### Setting the maximum gap near the Fermi level of MgV2O6 (C2/m) by share of O replaced by N

The aim is to find the share of O replaced by N at which MgV2O6 (C2/m) has a maximum gap near the Fermi level of 1.184 eV within 0.030 eV, using PBEsol calculations in VASP. Runs are available only at 0, 5.56, 8.33 and 16.67 %.

Run 1 at 0 %: 2.483 eV. With the first run at an end of the range and its result too high, the remaining candidates lie on one side. 8.33 % is run next and gives 1.197 eV. This is within the tolerance, and the search ends.